Calculations with PBEsol, run in the unnamed code, were set up to find the share of Zn replaced by Hg at which the volume per atom of NaZnAs (P4/nmm) reached 20.0 Å³, give or take 0.2 Å³. Only a fixed set of settings was available for the simulations: 0, 25, 50, 75 and 100 %.

Starting at 25 %, the calculation returned 20.8 Å³. That was too high, and a single run could not show which way to go, so a second run followed at 0 %. It gave 19.9 Å³. That settled it. The result lay within the tolerance, and two runs had been enough.